Goal: a band gap of 1.42 eV ± 0.06 eV for Si (diamond), by varying the thickness of a hydrogen-capped film with (110) faces. Calculations: PBEsol, GPAW. Runs can be made at 3.8, 5.8, 7.7 and 9.6 Å only.

First, at 7.7 Å, the result is 1.10 eV. Too low, so a probe at 3.8 Å follows and gives 2.05 eV. The results at 3.8 Å and 7.7 Å bracket the target, so 5.8 Å is tried next: 1.39 eV. The result is close enough to 1.42 eV, so the search is complete after three runs.

Each run described so far appears below, first to last.

```
thickness (Å)  band gap (eV)
7.7                     1.10
3.8                     2.05
5.8                     1.39
```